# Worked example: which biaxial strain in the (001) plane yields the wanted volume per atom for Al3In2As4P (Imm2)

Problem: at which biaxial strain in the (001) plane does the volume per atom of Al3In2As4P (Imm2) reach 24.775 Å³, within 0.020 Å³? We answer this with calculations using MACE-MPA-0+D3(BJ) in MACE. Only the settings 0, +1, +2 and +3 % are available for the calculations.

Start with a run at 0 %. This gives 24.338 Å³.

The value so far is too low. We know that stretching a crystal usually gives it more volume. This tells us which side to search. The next setting is +2 %, and it gives 24.642 Å³.

From the last two points, a straight line predicts the target at roughly +2.9 %. We choose +3 %, which is closest. The result is 24.777 Å³.

The value matches the target within the tolerance. The search is complete after three runs.